We search for the pressure at which the lattice parameter b of ZrTa2Nb3N6 (C2/m) equals 3.0916 Å within 0.0020 Å, using PBEsol in CP2K 2026.2. Runs can only be done at 0, 4, 8 and 12 GPa. Nothing in between is available.

The first run, at 0 GPa, gives 3.1175 Å.

So far the result is too high. It is known that pressure usually shortens the lattice parameters. This points to 4 GPa as the next setting, and it gives 3.1042 Å.

A straight line through the last two runs reaches the target at about 7.8 GPa. The nearest available setting is 8 GPa, which gives 3.0924 Å.

The target of 3.0916 Å is met within the tolerance, and the search finishes after three runs.

Below, the runs discussed above are listed in the sequence in which they were performed.

```
pressure (GPa)   b (Å)
0               3.1175
4               3.1042
8               3.0924
```